Using r2SCAN in VASP, I look for the strain along [100] under uniaxial stress at which Fe (I4/mmm) reaches a volume per atom of 11.50 Å³, within 0.01 Å³. Runs are available at -1.6, -0.8, 0 and +0.8 % and at no other settings.

I start at 0 % and obtain 11.42 Å³. Result so far: too low. It is known that stretching a crystal usually gives it more volume, which points to +0.8 %. That run gives 11.50 Å³. The value is close enough to 11.50 Å³, so I end the search after two runs.